The following question is considered: at which pressure is a density of 10.63 g/cm³ obtained for Ag (fcc), within 0.04 g/cm³? It is answered by calculations with rSCAN in GPAW. The settings open to calculation are restricted to 0, 3, 6 and 9 GPa.

The search is begun at 0 GPa, where 10.38 g/cm³ is obtained. Because the current result is too low and pressure raises the density, the search proceeds to 3 GPa. The value found there is 10.65 g/cm³. This is within the tolerance, and the search ends. The setting at which exactly 10.63 g/cm³ would be reached is estimated by interpolation between the runs as about 2.78 GPa.